Which of 11 crystals that contain aluminium has a formation energy of −0.6015 eV/atom, within 0.1000 eV/atom? We calculate the formation energy for one candidate at a time with AM05 in Quantum ESPRESSO 7.5.

Earlier calculations give the mean nearest-neighbour distance of each candidate, as listed below.

```
candidate,structure,mean nearest-neighbour distance (Å)
YAlN2,P4/mmm,2.279
ScAlO3,R3c,1.918
Al2CuPd,P-3m1,2.503
NbAlO4,P-4m2,1.903
Al2CuAg,P-6m2,2.598
ScAlO3,R-3,1.936
AlCu3,Pm-3n,2.364
Al2CuAu,P-3m1,2.509
ZnAl3,Cu3Au type,2.807
NbAlW2,Heusler,2.734
NbAlRu2,Heusler,2.649
```

For crystals that contain aluminium, earlier results indicate that the mean nearest-neighbour distance and the formation energy mostly rise together. The search therefore picks candidates by their mean nearest-neighbour distance.

The first candidate is ZnAl3, with a formation energy of 0.0245 eV/atom.

The result lies above the target. We move to a smaller mean nearest-neighbour distance and take NbAlRu2 (2.649 Å), which yields −0.6263 eV/atom.

This crystal matches the target of −0.6015 eV/atom, so no further candidate is needed.